We want to find, among 10 crystals of space group R3, one with a minimum direct gap of 0.81 eV, give or take 0.07 eV. I calculate the minimum direct gap with PBE+D3(BJ) in Quantum ESPRESSO 7.5 for one candidate after the other.

We already have the formation energy of each candidate from earlier calculations. I have listed them here:

```
candidate  formation energy (eV/atom)
SnPbCl6                        −1.159
Sn3Se5S                        −0.393
BiSbI6                         −0.743
Mg2SiSe6S                      −0.535
CdSnBr6                        −0.968
SnPbI6                         −0.766
CdGeBr6                        −0.832
CdGeCl6                        −1.002
ZnSnBr6                        −0.953
Sn3Se4S2                       −0.415
```

What helps here is that, for crystals of space group R3, earlier results show a higher formation energy mostly going with a smaller minimum direct gap. I picked candidates on that basis. First came BiSbI6. Its minimum direct gap came out at 2.14 eV. The value is too high, so the next choice was Sn3Se5S, whose formation energy is higher at −0.393 eV/atom. It came out at 0.78 eV. Since that is close enough to 0.81 eV, this crystal is the one the search was meant to find, and the search ends after two runs.